Target: a lattice parameter a of 8.1316 Å for Au2Bi (cubic Laves), to within 0.0020 Å, by varying the pressure. Calculations were done with rVV10 in Quantum ESPRESSO. We can carry out calculations at 0, 0.5, 1 and 1.5 GPa, and at no other settings.

We started at 1.5 GPa, which gives 8.1065 Å. So far the result is too low, and pressure usually shortens the lattice parameters. That points to 1 GPa, which gives 8.1186 Å.

Drawing a straight line through the last two results suggests about 0.46 GPa. The nearest setting we can use is 0.5 GPa, giving 8.1307 Å. This meets the target: 0.5 GPa gives 8.1307 Å, after three runs in all.

The table below summarises each run in turn, in the order carried out.

```
pressure (GPa)   a (Å)
1.5             8.1065
1               8.1186
0.5             8.1307
```